Among 14 films that contain zirconium, a crystal with a density of states near the Fermi level of 1.18 states/eV per atom, within 0.04 states/eV per atom, is sought. Candidates are calculated one after the other with PBEsol in VASP 6.6.1.

Values of mean nearest-neighbour distance from earlier calculations are given below for each candidate.

\begin{tabular}{lrrr}
\hline
candidate & crystal structure & film & mean nearest-neighbour distance (Å) \\
\hline
Zr3Ga2(100) & P4/mbm & 7.3 Å & 2.70 \\
Zr2Hf3N5(010) & Immm & 9.0 Å & 2.18 \\
ZrCuSiAs(100) & P4/nmm & 3.6 Å & 2.45 \\
ZrNb2CN2(001) & I4/mmm & 13.3 Å & 2.16 \\
ZrCuSn2(100) & P4/nmm & 8.3 Å & 2.74 \\
ZrTe(10-10) & NiAs type & 9.6 Å & 2.80 \\
ZrTa(111) & – & 10 Å, Ta at the surface & 2.92 \\
ZrTi2N3(100) & C2/m & 19.6 Å & 2.10 \\
ZrTiSi4(110) & C2/m & 3.5 Å & 2.43 \\
ZrHf2CN2(010) & Imm2 & 9.1 Å & 2.18 \\
Zr2Ni(101) & I4/mcm & 10.0 Å & 2.61 \\
ZrTiCN(110) & P4/mmm & 11.2 Å & 2.15 \\
ZrRuP(10-10) & P-62m & 22.2 Å & 2.51 \\
ZrWTe8(100) & P422 & 19.4 Å & 2.84 \\
\hline
\end{tabular}

The selection is guided by a trend seen in earlier results for films that contain zirconium: where the mean nearest-neighbour distance is larger, the density of states near the Fermi level is mostly higher as well.

A first calculation was made for ZrTi2N3(100), giving 0.38 states/eV per atom.

Since the result was too low, Zr2Ni(101) was chosen next for its larger mean nearest-neighbour distance of 2.61 Å. A value of 1.16 states/eV per atom was obtained.

This is the crystal that was looked for, and no further candidates are examined. In total, two runs were required.